For TiSiO4 (Cmmm), which biaxial strain in the (010) plane gives a volume per atom of 9.242 Å³, within 0.020 Å³? Each run is a PET-OMat-S calculation in UPET. Only the following settings are available: -2.25, -1.5, -0.75 and 0 %.

Start at −2.25 %. Result: 8.979 Å³. Because stretching a crystal usually gives it more volume and the current value is too low, the next setting to try is −1.5 %. This yields 9.105 Å³.

By a linear estimate the target lies near −0.68 %. The nearest setting available is −0.75 %. Result: 9.233 Å³. This lies within the tolerance. The search ends.

The following table gives each run in the order it was made.

```
strain (%)  volume per atom (Å³)
−2.25                      8.979
−1.5                       9.105
−0.75                      9.233
```